**Finding a target band gap in crystals of space group Pmm2 that contain oxygen**

Which of 10 crystals of space group Pmm2 that contain oxygen has a band gap of 2.086 eV, within 0.090 eV? We calculate the band gap one candidate at a time with PBE+D3(BJ) in VASP. The table lists the formation energy of each candidate from earlier calculations.

```
candidate,formation energy (eV/atom)
In2BrClO2,-1.43
AlCuSeO,-0.74
AlAuSeO,-0.84
LaBiO3,-2.25
Mg2ZrGeO6,-2.39
TiZnCl2O2,-2.00
MgPbI2O2,-1.25
KTlSeO,-0.73
CdSn5O6,-1.26
HfTiGe2O8,-2.34
```

In crystals of space group Pmm2 that contain oxygen, a smaller band gap mostly goes with a higher formation energy, according to earlier results. This guides the search.

We calculate AlAuSeO first and get 0.000 eV. The value is below the target. We move to a lower formation energy and try TiZnCl2O2 (-2.00 eV/atom), which gives 2.214 eV. Since the result is too high, the next candidate has a higher formation energy: In2BrClO2, at -1.43 eV/atom, giving 2.093 eV. That matches 2.086 eV. The search ends after three runs.